The task: find the strain along [0001] under uniaxial stress at which Mg2Ti3O8 (P6_3mc) has a volume per atom of 11.25 Å³, to within 0.01 Å³. Each run is a rigid-ion Morse calculation in LAMMPS. Only the settings -1.5, -0.75, 0, +0.75 and +1.5 % are available for runs.

We start at 0 % and get 11.20 Å³.

The current value is too low. Since stretching a crystal usually gives it more volume, we choose +1.5 %, and the result is 11.31 Å³.

Draw a straight line through the last two results: it hits the target near +0.68 %. The nearest setting we can use is +0.75 %, and it gives 11.25 Å³.

That is close enough to the target of 11.25 Å³, and we are done after three runs.